Al3GaInP5 (Imm2): biaxial strain in the (010) plane for a specified in-plane stress

At which biaxial strain in the (010) plane does Al3GaInP5 (Imm2) have an in-plane stress of 4.017 GPa, within 0.400 GPa? This is determined with PBE+D4 calculations in CP2K. Runs are possible only at -2.4, -1.2, +1.2 and +2.4 %.

The search begins at -1.2 %, with a result of -2.002 GPa. The value is too low. Since more stretching needs more tensile stress, the next run uses +1.2 %, which gives 1.980 GPa.

The last two runs, joined by a straight line, meet the target at roughly +2.4 %. The next run is at +2.4 %: 3.883 GPa. That meets the target within the tolerance. The search stops here after three runs.